To find an effective electron mass of 0.360 mₑ within 0.006 mₑ among 8 crystals of space group Cm, we calculated the candidates one at a time with revPBE+D3 in SIESTA. Here is the band gap for each candidate, taken from earlier calculations.

```
candidate,band gap (eV)
AlInO3,1.9
ZnBe2CdSe4,2.2
Al2SbAs,1.1
ZnBe2CdTe2Se2,1.6
Al4Sb2AsP,1.0
ZnBe2CdTe3Se,1.9
ZnBe2CdTeSe3,2.0
ZnBe2CdTe4,2.1
```

For crystals of space group Cm, earlier results point to a rule: a larger band gap usually means a smaller effective electron mass. That guides the choice of candidates. First up is Al2SbAs. Its effective electron mass comes out at 0.334 mₑ. That is too low, so next comes a crystal with a smaller band gap: Al4Sb2AsP, at 1.0 eV. It gives 0.358 mₑ. This crystal is the one we were after, and the search ends.